### Finding a crystal with the wanted maximum atomic spin moment among crystals that contain arsenic

The question: which of 13 crystals that contain arsenic has a maximum atomic spin moment of 1.75 μB, within 0.07 μB? We calculate the maximum atomic spin moment with PBE in VASP 6.6.1, one candidate at a time. The structures used here had already been relaxed with PBEsol.

Here is the density of states near the Fermi level for each candidate, taken from earlier calculations.

```
candidate          DOS within 0.2 eV of the Fermi level (states/eV per atom)
KMnRuAs2 (I-4m2)                                                        0.47
CsFe2As2 (I4/mmm)                                                       0.79
CaTiAsI (Pmm2)                                                          0.46
V3As2Se3 (P-62m)                                                        0.67
FeAs (NiAs type)                                                        0.85
RbSrFe4As4 (C2/m)                                                       0.76
Mn2AlAs3 (P-6m2)                                                        0.66
MnCrAsP (P3m1)                                                          0.78
Ni8AsC (P4/mmm)                                                         1.35
MnAs (Pnma)                                                             0.56
VMnAs (P4/nmm)                                                          1.08
LiMnAs (P4/nmm)                                                         0.63
KFe2As2 (I4/mmm)                                                        0.81
```

The choice is guided by earlier results for crystals that contain arsenic, in which those with a higher density of states near the Fermi level mostly have a smaller maximum atomic spin moment.

1. The first candidate, RbSrFe4As4, comes out at 1.32 μB.
2. Since the result is below the target, we pick LiMnAs, with a lower density of states near the Fermi level of 0.63 states/eV per atom. Result: 1.73 μB.

This crystal meets the target, and we stop after two runs.